We searched for the strain along [0001] under uniaxial stress that brought the uniaxial stress of AlGa3Sb4 (R3m) to 0.734 GPa, within 0.200 GPa, using PBE calculations performed with VASP. The grid of settings comprised -2, -1, +1 and +2 % only.

A first calculation was made at -2 % and gave -1.781 GPa.

Because more stretching needs more tensile stress, and the result up to that point was too low, -1 % was chosen next. It gave -0.909 GPa.

According to a linear estimate based on the last two runs, the target lay at about +0.9 %. The next run was therefore made at +1 %, giving 0.763 GPa.

This lay close enough to the target of 0.734 GPa, and the search stopped after three runs.